## Finding the biaxial strain in the (0001) plane that gives SnS2 (CdI2 type) a target Poisson's ratio

We want to find the biaxial strain in the (0001) plane at which SnS2 (CdI2 type) has a Poisson's ratio of 0.243, to within 0.001, using PBE+D3(BJ) in Quantum ESPRESSO. Only the settings -1.5, -1, -0.5 and 0 % are available for runs, so the search is limited to these.

The search begins at 0 %, where the value is 0.233. Since the extreme setting we began with gave a value that was too low, the search could only proceed in one direction. Running −0.5 % next gave 0.237. That moved in the right direction without reaching the target, so we continue to −1 % and get 0.243. With that, the result sits within the tolerance of the target, and the search closes after three runs.